The aim is to find the pressure at which AlB5N6 (P3m1) has a band gap of 2.995 eV, to within 0.007 eV. I use PBEsol in VASP. I can run calculations only at the following settings: 0, 3, 6 and 9 GPa.

Run one, at 0 GPa: 3.044 eV.

My first run used the setting at one end of the range, and its result came out too high. That leaves only settings on one side, so I ran 3 GPa next, which gives 2.999 eV.

This result lies within the tolerance of the target, and I stop after two runs.